### Strain along [1-100] under uniaxial stress as a control on the mean nearest-neighbour distance of Zn2TeS (P3m1)

We ask at which strain along [1-100] under uniaxial stress the mean nearest-neighbour distance of Zn2TeS (P3m1) reaches 2.4081 Å, within 0.0004 Å, and answer this with PBEsol calculations in Quantum ESPRESSO 7.5. No settings other than -2.25, -1.5, -0.75 and 0 % were considered in the runs.

A first calculation at 0 % gives a value of 2.4112 Å.

The current value is too high, and the physics offers a clear guide here: stretching a crystal usually moves its atoms apart. Following this, the search turns to -1.5 %, where the value is 2.4054 Å.

Fitting a straight line to the last two results gives an estimate of about -0.80 %. The nearest available choice is -0.75 %, where the calculation returns 2.4082 Å.

The value falls within the tolerance, and the search stops here, having used three runs.

Taken together, the runs described above are shown in the table that follows, in the order they were completed.

\begin{tabular}{lr}
\hline
strain (\%) & mean nearest-neighbour distance (Å) \\
\hline
0 & 2.4112 \\
-1.5 & 2.4054 \\
-0.75 & 2.4082 \\
\hline
\end{tabular}